Finding the share of In replaced by Sc that gives InCuO2 (R-3m) a chosen band gap

At which share of In replaced by Sc does the band gap of InCuO2 (R-3m) reach 1.80 eV, within 0.09 eV? This section answers the question with PBEsol calculations in the unnamed code. The runs can only be made at the following settings: 0, 33.3, 66.7 and 100 %.

The first run, at 0 %, gives 0.37 eV.

The first run was made at an extreme setting, and the result was below the target. This leaves settings on one side only. We therefore try 33.3 % next and obtain 1.11 eV.

A linear estimate from the last two runs puts the target near 64 %. The nearest setting we can use is 66.7 %. It gives 1.82 eV.

That meets the target: at 66.7 %, the value is 1.82 eV.